Our question concerns CoSi2 (fluorite): what biaxial strain in the (001) plane brings its density to 5.07 g/cm³, give or take 0.01 g/cm³? To find out, we run PBEsol calculations in the unnamed code. The calculations in this exercise can only be run at the following settings: -1.6, -0.8, 0, +0.8 and +1.6 %.

Our first run is at -0.8 %, and it comes out at 5.13 g/cm³. Our current result is too high, and we know that stretching a crystal usually lowers its density. This tells us which side of the range to search, and the next run, with +0.8 %, gives 5.07 g/cm³. This meets the target of 5.07 g/cm³ within the tolerance, and the search is complete.